Determination of the share of W replaced by Mo that sets the volume per atom of WO3 (P2_1/c)

The task is to find the share of W replaced by Mo at which the volume per atom of WO3 (P2_1/c) reaches 13.40 Å³, within 0.01 Å³. This is determined by calculations with PBEsol in VASP 6.6.1. Runs are limited to 0, 50, 75 and 100 %.

The first run, at 50 %, gives 13.47 Å³. The result exceeds the target. A second run at 0 %, needed to establish the direction, yields 13.63 Å³.

A straight line through the last two runs reaches the target at about 72 %. The nearest available setting is 75 %, which gives 13.44 Å³. The linear estimate is 91 %. The next run is therefore at 100 %, and it gives 13.39 Å³. The deviation from the target is within the tolerance, which ends the search.

A complete list of the runs, in order of execution, follows.

| share replaced (%) | volume per atom (Å³) |
|---|---|
| 50 | 13.47 |
| 0 | 13.63 |
| 75 | 13.44 |
| 100 | 13.39 |